Target: a Young's modulus of 125.7 GPa, give or take 20.0 GPa. Candidates: 11 crystals that contain nitrogen. Method: PET-OMat-S in UPET, one crystal per run.

Known volumes per atom of the candidates, from earlier calculations:

```
candidate,structure,volume per atom (Å³)
Zr2NbCN2,Immm,11.990
Ti4SiN3,P6_3/mmc,11.001
YGaN2,P-6m2,14.793
ZrTiNb2N4,R3m,10.966
Ta2WMoN4,P-6m2,10.625
Ca2MgCdI2N2,Cmm2,26.704
Ta4NbWCN5,Pm,11.564
HfGe5N8,Pm,13.456
Sc4GaB2N7,Cm,11.682
ZrWN2,P-3m1,11.181
KSbN2O8,R-3,12.320
```

For crystals that contain nitrogen, earlier results point one way: a larger volume per atom mostly comes with a lower Young's modulus. The choice of candidate follows this.

First candidate: Zr2NbCN2. Its Young's modulus comes out at 368.0 GPa. The result is above the target, so we move to a larger volume per atom. YGaN2 has 14.793 Å³ and gives 119.2 GPa. That fits, so the search stops with this crystal after two runs.